**A target mean nearest-neighbour distance among crystals that contain copper**

This section looks for a crystal among 12 crystals that contain copper whose mean nearest-neighbour distance is 2.60 Å, give or take 0.03 Å. Candidates are calculated one by one with SevenNet-0 in SevenNet 0.13.0.

For guidance, the table below gives the known mean atomic mass of every candidate.

```
candidate              mean atomic mass (u)
KNa4CuSb2 (R-3m)                       54.8
HfCuSb (half-Heusler)                 121.3
In2CuPSe2 (I-4m2)                      80.4
Cu2O (Fd-3m)                           47.7
Fe2Co3Cu3 (P-4m2)                      59.9
Zn4CuO5 (I-4m2)                        40.5
CuAg2Sn (Pm)                           99.5
BaLaCu2O6 (P4/mmm)                     49.9
Co6Cu5Ru3 (P3m1)                       69.6
CuIr (WC type)                        127.9
Cu2SeS (P3m1)                          59.5
NiCu2Sn (P2_1/m)                       76.1
```

Earlier work on crystals that contain copper suggests a helpful rule for them: where the mean atomic mass is higher, the mean nearest-neighbour distance is mostly larger as well. This guides the choice.

Starting with Co6Cu5Ru3, the calculation gives 2.50 Å. Too low, so a higher mean atomic mass is called for. The next choice is NiCu2Sn, at 76.1 u, and it yields 2.60 Å. It therefore matches the target of 2.60 Å, and the search is complete.